The target was a volume per atom of 11.388 Å³ for HgGeO3 (R32), within 0.020 Å³, reached by varying the biaxial strain in the (0001) plane. The calculations used PBEsol in GPAW. Runs were possible only at -3, -2, -1 and 0 %.

Run 1 was made at 0 % and gave 11.762 Å³.

The last value came out too high. As stretching a crystal usually gives it more volume, the appropriate side was clear, and -1 % produced 11.628 Å³.

A straight line through the last two runs reached the target at about -2.8 %. The nearest available setting, -3 %, gave 11.383 Å³.

That met the target of 11.388 Å³ within the tolerance, which closed the search.